The task is to find a biaxial strain in the (100) plane for Ni3PdSi3Ge (Pm). At that biaxial strain in the (100) plane, the density should be 7.100 g/cm³, within 0.009 g/cm³. Calculations with PET-OMAD-S in UPET 0.3.1 answer this. The settings at which a calculation may be performed are restricted to -1, 0, +1 and +2 %.

At +1 %, the first run yields 7.032 g/cm³.

So far the result was too low. It is known that stretching a crystal usually lowers its density. That pointed to 0 % as the next setting. The run gave 7.094 g/cm³. The target is met within the tolerance. That ends the search after two runs.